**Finding a crystal with a given basal-plane product of resistivity and mean free path among crystals of two elements**

Among 10 crystals of two elements, we looked for a crystal whose basal-plane product of resistivity and mean free path came to 9.728 ×10⁻¹⁶ Ω m², to within 0.700 ×10⁻¹⁶ Ω m², running PBE+D3(BJ) in VASP for one candidate at a time.

Earlier calculations had already given us the volume per atom of all the candidates. They are listed here.

| candidate | structure | volume per atom (Å³) |
|---|---|---|
| TaSe2 | CdI2 type | 21.00 |
| TaTe2 | R-3m | 25.86 |
| NbTe2 | CdI2 type | 25.01 |
| AlIn | P4/mmm | 21.14 |
| PtSe2 | CdI2 type | 19.78 |
| InBi | P4/nmm | 29.49 |
| TaO2 | R3m | 12.43 |
| AlCu | P4/mmm | 12.87 |
| VTe2 | CdI2 type | 23.42 |
| AgAu | P4/mmm | 16.98 |

Earlier work on crystals of two elements had shown that a larger volume per atom mostly meant a larger basal-plane product of resistivity and mean free path, so we chose accordingly. Our first calculation was for PtSe2 and gave a basal-plane product of resistivity and mean free path of 26.620 ×10⁻¹⁶ Ω m². To bring the value down, the next pick had a smaller volume per atom. It was TaO2, whose volume per atom was 12.43 Å³, and the result was 7.870 ×10⁻¹⁶ Ω m². A straight line through the last two results put the target at a volume per atom of about 13.16 Å³. Of the crystals left, AlCu came nearest, with 12.87 Å³, and it gave 9.564 ×10⁻¹⁶ Ω m². That matched the target of 9.728 ×10⁻¹⁶ Ω m², and the search ended after three runs.